# Mg3ZnO4 (R-3m): reaching a target minimum direct gap by varying the strain along [0001] under uniaxial stress

This entry searches for the strain along [0001] under uniaxial stress at which Mg3ZnO4 (R-3m) has a minimum direct gap of 3.13 eV, within 0.01 eV. All runs use PBE in Quantum ESPRESSO. Runs are available only at -0.5, 0, +0.5 and +1 %.

First run: 0 %, giving 3.17 eV. That is too high. One run does not show which way to go. A second run is made at +0.5 %. It gives 3.13 eV. This meets the target of 3.13 eV. No further runs.